Among 14 films with (001) faces that contain silver, we look for a work function of 3.74 eV within 0.04 eV. Candidates are run one after another with PBE in Quantum ESPRESSO.

The table below lists the mean nearest-neighbour distance for each candidate, as known from earlier calculations.

| candidate | crystal structure | film | mean nearest-neighbour distance (Å) |
|---|---|---|---|
| Al2CuAg2(001) | – | 9 Å, Ag at the surface | 2.6505 |
| RbBaAg2O4(001) | – | 9 Å, Rb at the surface | 2.1918 |
| Al2CuAgPt(001) | – | 9 Å, Pt at the surface | 2.5071 |
| LiAg(001) | I4_1/amd | 7.5 Å | 2.7823 |
| CuAgSn(001) | I4/mmm | 12.8 Å | 2.7424 |
| Fe2Ag3(001) | – | 10 Å, Fe at the surface | 2.7805 |
| CdAg2(001) | Immm | 18.0 Å | 2.9243 |
| Zr2Ag(001) | I4/mmm | 18.2 Å | 3.0173 |
| Ti2Ag(001) | I4/mmm | 12.1 Å | 2.8584 |
| Sc3Ag2Au4(001) | – | 13 Å, Ag at the surface | 2.8932 |
| Ag3Ir2(001) | – | 10 Å, Ir at the surface | 2.8576 |
| Ca2Ag7(001) | Cmcm | 14.3 Å | 2.9117 |
| Al2CuAgAu(001) | – | 9 Å, Au at the surface | 2.5611 |
| Ag(001) | fcc | 8.3 Å | 2.9041 |

The choice is guided by earlier results for films with (001) faces that contain silver: where the mean nearest-neighbour distance is larger, the work function is mostly smaller. We start with RbBaAg2O4(001), which gives 4.58 eV. Above target, so we choose a larger mean nearest-neighbour distance. Al2CuAgAu(001) (2.5611 Å) gives 4.44 eV. With the result too high, we turn to Ag3Ir2(001), which has a larger mean nearest-neighbour distance (2.8576 Å). Result: 5.57 eV. This run on Ag3Ir2(001) went the wrong way, showing that mean nearest-neighbour distance is not the only factor. We continue the search. With the result too high, we turn to Zr2Ag(001), which has a larger mean nearest-neighbour distance (3.0173 Å). Result: 3.72 eV. That matches the target of 3.74 eV, and the search among crystals stops here.